Determination of the share of Al replaced by Ga at which Al2AsP (Pmn2_1) attains a specified lattice parameter c

The lattice parameter c of Al2AsP (Pmn2_1) is to be brought to 5.5496 Å, within 0.0010 Å, by adjusting the share of Al replaced by Ga. Each run is a PBEsol calculation in VASP 6.6.1. The available runs are limited to the settings 0, 25, 50, 75 and 100 %.

Starting at 50 %, one obtains 5.5547 Å.

With the value too high and only one run available, the direction is unknown, and a second run at 100 % returns 5.5417 Å.

A linear estimate from the last two results places the target near 70 %. The closest setting that can be used is 75 %, which yields 5.5498 Å.

The result meets the target within the tolerance, and the search stops here, after three runs.